**Finding the share of O replaced by N that gives Sc2SiGeO7 (Cm) a specified maximum gap near the Fermi level**

For Sc2SiGeO7 (Cm), the share of O replaced by N is sought at which the maximum gap near the Fermi level equals 2.34 eV within a tolerance of 0.02 eV. The calculations are done with r2SCAN in VASP 6.6.1. Runs are possible at 0, 4.76, 7.14 and 14.29 %, and at no intermediate or other setting.

The initial calculation at 14.29 % yields 2.22 eV.

The first run, at the extreme setting, gave a value that was too low, which leaves only one direction open. The run at 7.14 % comes next and yields 2.33 eV.

This lies within the tolerance of the target value, and no further runs are needed.